## TiN (rock salt): share of Ti replaced by Zr required for a target volume per atom

At which share of Ti replaced by Zr does the volume per atom of TiN (rock salt) come to 10.0 Å³, within 0.1 Å³? This is determined with PBEsol in VASP. Calculations are available only at 0, 25, 50, 75 and 100 %.

A first run at 100 % gives 11.8 Å³. The value from the first run, made at an extreme setting, exceeds the target. The search therefore moves to the settings on one side, starting with 50 %, which gives 10.7 Å³.

A linear estimate from the last two runs puts the target at about 18 %. The nearest setting available is 25 %, which gives 10.0 Å³. This meets the target within tolerance, which ends the search.